This section describes a search among 11 films that contain calcium for an ionisation energy of 5.7 eV (tolerance 0.1 eV). Candidates were calculated sequentially with r2SCAN in VASP 6.6.1.

The band gap of each candidate, as known from earlier calculations, is listed in the table below.

| candidate | crystal structure | film | band gap (eV) |
|---|---|---|---|
| Ca2AuBi(110) | Heusler | 10.6 Å | 0.31 |
| CaBr2(001) | rutile | 8.8 Å | 5.03 |
| Ca2Ge(010) | Pnma | 9.6 Å | 0.32 |
| CsCaBr3(10-10) | P6_3/mmc | 6.7 Å | 5.06 |
| CaC2(110) | I4/mmm | 13.5 Å | 1.79 |
| Ba2CaMoO6(110) | Fm-3m | 11.8 Å | 2.39 |
| CaH2(010) | Pnma | 3.6 Å | 4.09 |
| CaCd2C3N6(010) | C2/m | 5.3 Å | 2.71 |
| Ca2BrN(11-20) | R-3m | 3.7 Å | 1.41 |
| CaAs(10-10) | P-62m | 4.5 Å | 0.38 |
| CaAgAs(11-20) | P6_3/mmc | 11.1 Å | 0.25 |

The choice of the next candidate draws on earlier results for films that contain calcium, in which a larger band gap was mostly accompanied by a higher ionisation energy. The first calculation, for CaBr2(001), yields an ionisation energy of 6.9 eV. As the result exceeds the target, we turned to CaCd2C3N6(010), whose band gap is smaller (2.71 eV). The calculated value is 5.4 eV. Being below the target, this result points to a larger band gap. CaH2(010), with 4.09 eV, was therefore calculated next and gives 5.7 eV. This is the crystal sought, identified after three runs.